This section searches 13 crystals that contain oxygen for a band gap of 3.0 eV within 0.2 eV. Each candidate is calculated in turn with G0W0@PBE in VASP. The calculations start from crystal structures relaxed with PBEsol.

The mean atomic mass of each candidate is already known and appears in the following table.

| candidate | structure | mean atomic mass (u) |
|---|---|---|
| HfTiPb2O6 | Amm2 | 73.7 |
| In2Ge2O7 | C2/m | 44.3 |
| LiBe2BO3F2 | R32 | 13.5 |
| ZrSnO4 | P2_1/c | 45.7 |
| ScInSiGeO7 | P1 | 33.9 |
| SiGe3O8 | C2/m | 31.2 |
| KCoO2 | R-3m | 32.5 |
| LaAl2InO6 | R32 | 40.4 |
| ZrHf2TiO8 | Pmm2 | 52.0 |
| LaScSi2O7 | C2 | 32.0 |
| ScBiO3 | P6_3/mmc | 60.4 |
| HfSn3O8 | P-42m | 55.2 |
| HfTi2GeO8 | Pmm2 | 39.6 |

Earlier results for crystals that contain oxygen show that those with a higher mean atomic mass mostly have a smaller band gap. This guides the choice of candidates. The search starts at ZrSnO4, whose band gap is 4.3 eV. Since the result is too high, the next candidate has a higher mean atomic mass. We choose HfSn3O8 (55.2 u) and obtain 2.9 eV. The result matches the target within the tolerance, which identifies this crystal as the one sought.